This report tracks a search for the biaxial strain in the (0001) plane that brings the mean nearest-neighbour distance of Hg5Se2S3 (R3m) to 2.555 Å within 0.001 Å, using Stillinger-Weber in LAMMPS. Calculations can be run at -1, 0, +1 and +2 % and at no other settings.

The first run, at 0 %, gives 2.559 Å. So far the result is too high, and stretching a crystal usually moves its atoms apart. The search therefore moves to −1 %, giving 2.554 Å.

The result meets the target of 2.555 Å within tolerance, and the search is complete. Interpolated between runs, exactly 2.555 Å corresponds to about −0.80 %.